At which biaxial strain in the (010) plane does the density of AlGa2As2P (Imm2) come to 4.575 g/cm³, within 0.009 g/cm³? This is answered with LDA in GPAW 26.7.0. The available runs are limited to -3, -2, -1 and 0 %.

The first setting is 0 %. It gives 4.458 g/cm³. The next run uses −2 % and gives 4.580 g/cm³. This choice follows from the last result, which was too low, and from the fact that stretching a crystal usually lowers its density. This is within the tolerance. The search ends here. Between the runs, an interpolation gives −1.92 % as the setting for exactly 4.575 g/cm³.